## Finding a target volume per atom for V2GaC (P6_3/mmc) by varying the strain along [1-100] under uniaxial stress

We want to find the strain along [1-100] under uniaxial stress at which V2GaC (P6_3/mmc) has a volume per atom of 11.73 Å³, allowing 0.01 Å³ either way. Each run is a calculation with r2SCAN+rVV10 in the unnamed plane-wave code. Runs are available at -1, -0.5, 0, +0.5 and +1 % and at no other settings.

The first run, at 0 %, gives 11.69 Å³. The result is too low, and stretching a crystal usually gives it more volume. Following that, we choose +1 % for the next run and obtain 11.76 Å³.

Drawing a straight line through the last two results, we expect the target near +0.57 %. We run at +0.5 %, the closest setting we can use, and get 11.72 Å³. We are now close enough to the target of 11.73 Å³, and the search is complete after three runs.

To close this part, the following table gathers all the runs in the order they were carried out.

```json
[
  {"strain (%)": 0, "volume per atom (Å³)": 11.69},
  {"strain (%)": 1, "volume per atom (Å³)": 11.76},
  {"strain (%)": 0.5, "volume per atom (Å³)": 11.72}
]
```